The share of S replaced by Se at which the lattice parameter c of BaAg2GeS4 (I-42m) reaches 8.6381 Å, within 0.0100 Å, is sought by calculations with SevenNet-l3i5 in SevenNet. Only the settings 0, 25, 50, 75 and 100 % are available for runs.

At 0 %, a value of 8.3421 Å is obtained in the first run.
The first run was made at one end of the available settings, and its value was too low. Only settings on one side remain, so 50 % was run next. It gave 8.4793 Å.
As the last step fell short, the search continues in the same direction at 75 %, where 8.5837 Å is found.
The last step went the right way but not far enough, so 100 %, further on, is run next. It gives 8.6337 Å.
The result is close enough to 8.6381 Å, so the search is ended. In total, four runs were made.